# A target band gap among crystals that contain cadmium

Here we search 12 crystals that contain cadmium for one whose band gap comes to 1.741 eV within 0.070 eV. Calculations with r2SCAN in GPAW 26.7.0 are run for one candidate at a time.

The table below lists the formation energy for each candidate, taken from earlier calculations.

| candidate | structure | formation energy (eV/atom) |
|---|---|---|
| Zn3CdO4 | I-42m | -1.49 |
| Cd2AsBr | P-6m2 | -0.37 |
| Cd4Hg4Te6SeS | Pmm2 | -0.41 |
| MgCdTe2 | P3m1 | -0.81 |
| Cd2SiGeO6 | P2_1/c | -1.81 |
| ZnCdHgTe3 | Cm | -0.45 |
| MgZnCdO3 | P2_1/m | -1.85 |
| Zn2CdHgTe4 | Cm | -0.46 |
| CdCu2SiTe4 | Aem2 | -0.16 |
| Cd2Pb3TeSe4 | Cm | -0.60 |
| CdP2 | Pa-3 | 0.13 |
| ZnCd3O4 | P-6m2 | -1.22 |

Among crystals that contain cadmium, earlier results show that the band gap is mostly smaller when the formation energy is higher. This guided which candidate we tried.

We begin the search with Cd2AsBr and obtain a band gap of 0.000 eV. That lies below the target, so we move to Cd2SiGeO6, which has a lower formation energy of -1.81 eV/atom. The calculation gives 2.611 eV. The last two results define a straight line, which meets the target at a formation energy of about -1.33 eV/atom. Of the remaining candidates, ZnCd3O4 with -1.22 eV/atom is nearest to this, and it gives 0.000 eV. A linear estimate from the last two results points to a formation energy of roughly -1.61 eV/atom. Among the crystals not yet calculated, Zn3CdO4 is nearest at -1.49 eV/atom, and we obtain 0.693 eV. After four runs, the search ends without a match. The results so far and the rule that guided the search indicate that the crystal we want should have a formation energy between -1.81 eV/atom and -1.49 eV/atom. None of the candidates left untried falls in that range, however. The closest result came from Cd2SiGeO6, at 2.611 eV.